**Screening of crystals of four elements for a target shear modulus**

Among 13 crystals of four elements, a crystal with a shear modulus of 26.63 GPa, within 3.00 GPa, is sought. Candidates are calculated one after the other with SevenNet-0+D3(BJ) in SevenNet 0.13.0. Below, the candidates are listed together with their mean nearest-neighbour distance, known from earlier calculations.

```
candidate,mean nearest-neighbour distance (Å)
MgZnSi2O6 (R3),1.81
Mg2GaAgSe4 (I-42m),2.49
NaPH4O5 (P2_1/m),1.27
BiSb3Te3S3 (Cm),2.82
Mg2TiSiO6 (R3),1.86
ZrPbI2O2 (P4mm),2.58
Al2GaIn4P7 (R3m),2.43
ScGa2Cu3O6 (C2/m),1.90
LaY2ScO6 (R3),2.20
MgZnGeO4 (Cm),1.82
ZrSi2GeO8 (Cmm2),1.83
YAl2GaN4 (P-42m),1.98
AlGaCu2O4 (C2/m),1.89
```

For crystals of four elements, it is known from earlier results that a larger mean nearest-neighbour distance mostly goes with a lower shear modulus. Candidates are chosen with this in mind.

A first calculation was made for Mg2GaAgSe4, giving 13.87 GPa.

To bring the result up, a candidate with a smaller mean nearest-neighbour distance is needed. The next calculation is for LaY2ScO6, with a mean nearest-neighbour distance of 2.20 Å, and gives 51.98 GPa.

The linear estimate based on the last two results is a mean nearest-neighbour distance of about 2.39 Å. Since Al2GaIn4P7, with 2.43 Å, comes nearest among the remaining candidates, it was chosen, and 26.46 GPa was found.

The target of 26.63 GPa is met by this crystal, so the search is ended here.